Target: a volume per atom of 29.24 Å³ (tolerance 0.50 Å³) for CdTe (zinc blende), adjusted through the share of Te replaced by S. Method: Stillinger-Weber, LAMMPS. Within this data set, the setting takes the values 0, 25, 50, 75 and 100 % only.

The first run, at 25 %, gives 31.52 Å³. The value is too high. To determine the direction of change, a second run at 0 % was made, which gives 33.98 Å³. Drawing a straight line through the last two points places the target at about 48 %. The run at 50 %, the nearest available setting, gives 29.13 Å³. This meets the target within the tolerance, so the search terminates.

Table of all runs, in order of execution:

| share replaced (%) | volume per atom (Å³) |
|---|---|
| 25 | 31.52 |
| 0 | 33.98 |
| 50 | 29.13 |